## PtSi (Pnma): density against strain along [001] under uniaxial stress

The goal is a density of 12.317 g/cm³ for PtSi (Pnma), within 0.006 g/cm³. The setting varied is the strain along [001] under uniaxial stress. Calculations use PBEsol in GPAW. Calculations are restricted to the settings 0, +1, +2 and +3 %.

A first calculation is made at 0 %. It returns 12.396 g/cm³. The value so far is too high. Since stretching a crystal usually lowers its density, the next setting is taken from the side this points to. That setting is +1 %. It gives 12.359 g/cm³. The linear estimate through the two latest points is +2.1 %. Rounded to an available setting, this is +2 %. The calculation there gives 12.321 g/cm³. The target of 12.317 g/cm³ is reached within the tolerance. The search stops after three runs.